The task is to find the biaxial strain in the (0001) plane that gives Ge2SnTe2Se (P3m1) an in-plane stress of -0.98 GPa, to within 0.10 GPa. The runs use PET-OMAD-S in UPET. Calculations are available only at the following settings: -1.5, -0.75, +0.75 and +1.5 %.

A first calculation at +1.5 % yields 0.97 GPa.
So far the result is too high. It is known that more stretching needs more tensile stress. The search therefore continues with -0.75 % and obtains -0.53 GPa.
Drawing a straight line through the last two results puts the target near -1.42 %. At the nearest setting, -1.5 %, the result is -0.98 GPa.
The search is complete, since the result now meets the target of -0.98 GPa within the tolerance. It used three runs.